**Screening crystals of three elements for a target minimum direct gap**

To find which of 9 crystals of three elements has a minimum direct gap of 0.42 eV within 0.08 eV, I calculated the minimum direct gap for one candidate at a time with HSE03 in VASP. The crystal structures were relaxed beforehand with r2SCAN+D3(BJ), not with the method used for these values.

The mean atomic mass of each candidate, known in advance, is listed here.

| candidate | structure | mean atomic mass (u) |
|---|---|---|
| Cu2WS4 | I-42m | 63 |
| Bi3SbTe6 | R3m | 151 |
| Mo2TeSe3 | Imm2 | 93 |
| AlB7N8 | Pmm2 | 13 |
| HfTiS4 | P2/m | 59 |
| AlB7P8 | Pmm2 | 22 |
| AlB7As8 | Pmm2 | 44 |
| HfTeSe | P2_1/m | 128 |
| AlB7Sb8 | Pmm2 | 67 |

A rule of thumb from earlier work on crystals of three elements: where the mean atomic mass is higher, the minimum direct gap is mostly smaller. This guides the choice here.

The first candidate is AlB7P8, and its minimum direct gap comes out at 0.99 eV. To bring the value down, the next candidate needs a higher mean atomic mass. That is AlB7As8, with 44 u, which gives 0.86 eV. Fitting a straight line to the last two results gives a mean atomic mass of about 118 u. The remaining candidate closest to that is HfTeSe (128 u), and it comes out at 0.42 eV. So this crystal is the one, found after three runs.